### Density of HfTi3C2N2 (Pmmm) as a function of biaxial strain in the (001) plane

At what biaxial strain in the (001) plane does the density of HfTi3C2N2 (Pmmm) reach 7.78 g/cm³, within 0.01 g/cm³? Calculations with GFN1-xTB in tblite answer this. Each run must use one of the listed settings. These are -1, -0.5, 0, +0.5 and +1 %.

The search begins at 0 %, with a result of 7.74 g/cm³.

Our value is too low. Because stretching a crystal usually lowers its density, the search moves toward −0.5 %. That run gives 7.78 g/cm³.

Close enough. The target of 7.78 g/cm³ is reached, and the search ends after two runs.